# Density of Si (diamond) versus pressure: search for a target value

Target: a density of 2.36 g/cm³ for Si (diamond), within 0.01 g/cm³. The pressure is varied, and each run is calculated with AM05 in SIESTA 5.4.2. Calculations are available only at 0, 1, 2 and 4 GPa.

We start at 2 GPa and obtain 2.34 g/cm³. Because pressure raises the density, a value that is too low points to the next setting, 4 GPa. It gives 2.39 g/cm³. Settings 2 GPa and 4 GPa are neighbours, and their results lie on either side of the target, 2.36 g/cm³. Neither is within tolerance, so no setting qualifies. The closest result is 2.34 g/cm³, for 2 GPa, and a straight line between the two reaches the target at about 2.8 GPa.